### Finding the share of Na replaced by Li that gives NaScNCl (R3m) a target Poisson's ratio

For NaScNCl (R3m), we search for the share of Na replaced by Li that gives a Poisson's ratio of 0.259 within 0.001, using PBEsol in the unnamed code. A run is possible at 0, 33.3, 66.7 and 100 %, and at no setting in between or beyond.

The first run, at 33.3 %, gives 0.242. Too low, but one run leaves the direction unknown. We therefore run at 0 %, which yields 0.241. That step points the wrong way, so we try 66.7 %, on the other side, and obtain 0.260. This value falls within the tolerance of the target, so the search ends here after three runs.